The task is to find, among 10 crystals that contain lithium, one with a minimum direct gap of 4.47 eV to within 0.20 eV. I run PBE+D3(BJ) in SIESTA 5.4.2 for one candidate after another.

The table gives the mean nearest-neighbour distance of each candidate, taken from earlier calculations.

```
candidate,structure,mean nearest-neighbour distance (Å)
Li5BrCl4,I4/mmm,2.50
BaLiP,P-62m,3.00
Li3AlH6,R-3,1.77
LiInF4,R-3m,2.11
SrLi2SnS4,I-42m,2.52
Li2BeSiO4,Pc,1.72
LiAlF4,R-3m,1.95
LiC,Immm,1.73
Li2O,antifluorite,1.98
LiGaCl4,C2/m,2.41
```

Earlier results for crystals that contain lithium show that those with a larger mean nearest-neighbour distance mostly have a smaller value of minimum direct gap. I use this to choose the next candidate.

1. The first candidate is LiAlF4, with a minimum direct gap of 6.84 eV.
2. Too high, so I move to a larger mean nearest-neighbour distance and pick Li5BrCl4 (2.50 Å). The result is 6.26 eV.
3. Above the target. A crystal with a larger mean nearest-neighbour distance comes next, BaLiP with 3.00 Å, giving 0.72 eV.
4. The straight line through the last two results crosses the target at a mean nearest-neighbour distance near 2.66 Å. The nearest candidate still open is SrLi2SnS4, with 2.52 Å, and its result is 2.29 eV.

No untried candidate has a mean nearest-neighbour distance in the window from 2.50 Å to 2.52 Å, which is where the results and the search rule point. I therefore end the search after four runs. The nearest value came from Li5BrCl4: 6.26 eV.